The task: find one of 10 crystals that contain copper whose degree of spin polarisation near the Fermi level is 98.03 %, within 3.00 %. We calculate candidates one by one with PW91 in VASP. The crystal structures come from an earlier relaxation with PBEsol.

The table gives the known mean atomic mass of each candidate.

| candidate | mean atomic mass (u) |
|---|---|
| CoCu (WC type) | 61.24 |
| K2MnCuF6 (Fm-3m) | 31.07 |
| K4CrCuS4 (I222) | 40.02 |
| FeCuSe2 (R-3m) | 69.33 |
| CoCu2Ag (P2) | 73.47 |
| CoCu3 (Cmmm) | 62.39 |
| Co3Cu3Sn2 (R3m) | 75.61 |
| V2Cu3Ir3 (P-4m2) | 108.65 |
| In2CoCu (P-6m2) | 88.03 |
| NiCu (Pmmn) | 61.12 |

The choice follows a trend from earlier results for crystals that contain copper: a higher mean atomic mass mostly comes with a lower degree of spin polarisation near the Fermi level.

The first candidate is Co3Cu3Sn2. Its degree of spin polarisation near the Fermi level comes out as 56.96 %.

The result lies below the target. The next candidate needs a lower mean atomic mass. We take K4CrCuS4 (40.02 u) and get 100.00 %.

This is the crystal we are looking for, so the search ends.